Among 10 crystals that contain phosphorus, a crystal is sought whose effective electron mass is 0.244 mₑ, to within 0.005 mₑ. For this purpose the effective electron mass is calculated candidate by candidate with PBE+D3(BJ) using Quantum ESPRESSO 7.5. Prior to these calculations, the structures had been relaxed with PBEsol.

The table below lists the minimum direct gap of the candidates, as obtained in earlier calculations.

```
candidate     structure  minimum direct gap (eV)
GaP         zinc blende                     1.89
B2PN              P-4m2                     0.43
Al3As2P            P3m1                     2.15
Al2GaSbP2          Imm2                     0.76
Al2InP3            P3m1                     1.91
AlGa4In2P7         Imm2                     1.37
Sr6SbPN2         P4/mmm                     0.34
Al2AsP              R3m                     2.20
Al2GaP2N           Imm2                     0.83
Al2GaP3            P3m1                     2.10
```

Earlier results for crystals that contain phosphorus show that those with a larger minimum direct gap mostly have a larger effective electron mass. This is used to guide the choice of candidates. The search begins with Al2GaP3, and its effective electron mass is found to be 0.345 mₑ. This result is too high, so a crystal with a smaller minimum direct gap is taken next: Al2GaP2N, with a minimum direct gap of 0.83 eV. It gives 0.216 mₑ. To raise the result, a crystal with a larger minimum direct gap is required, and AlGa4In2P7, with 1.37 eV, is selected. It gives 0.243 mₑ. This crystal meets the target of 0.244 mₑ within the tolerance and is thus the one that was sought. The search required three runs.